# Matching a target lattice thermal conductivity at 300 K within crystals of space group P3m1 that contain antimony

I looked for a crystal among 8 crystals of space group P3m1 that contain antimony whose lattice thermal conductivity at 300 K is 10.43 W/(m K), allowing 0.30 W/(m K) either way, using PET-OMat-S in UPET on one candidate at a time. From earlier calculations I already have the Debye temperature for every candidate, listed below.

| candidate | elastic Debye temperature (K) |
|---|---|
| Al2InSb3 | 231.9 |
| Ga3InSb2As2 | 250.9 |
| Al3GaIn2Sb6 | 230.0 |
| Ga2BSbAs2 | 343.8 |
| Ga2InSbAs2 | 240.4 |
| AlGaInSb3 | 220.3 |
| Ga6SbP5 | 360.5 |
| Al3Ga2InSb6 | 239.7 |

I rely on a trend seen in earlier results for crystals of space group P3m1 that contain antimony: those with a higher Debye temperature mostly have a higher lattice thermal conductivity at 300 K. My first calculation is for Al2InSb3. The result is 12.01 W/(m K). The result is too high. Next is AlGaInSb3, whose Debye temperature is lower at 220.3 K, and it gives 10.26 W/(m K). This crystal meets the target within the tolerance, and I stopped after two runs.